## Which biaxial strain in the (0001) plane gives Mg2SiGeO6 (R3) the band gap we want?

For Mg2SiGeO6 (R3), the aim is a band gap of 6.800 eV, within 0.030 eV. The question is what biaxial strain in the (0001) plane gets there, and HSE06@PBE calculations in GPAW 26.7.0 answer it. Before these calculations, the crystal structures had been relaxed with PBEsol. Here the choice is restricted: a run can be set up at -3.6, -2.4, -1.2 and 0 %, but nowhere else.

The search opens at 0 %, with a result of 6.543 eV. With the first run at a limit of the range and its value too low, the remaining candidates all lie on one side. Trying −2.4 % next gives 7.015 eV. The last two points, joined by a straight line, suggest about −1.3 %. Taking the nearest setting, −1.2 %, the result is 6.816 eV. That meets the target within the tolerance, so no further runs are needed.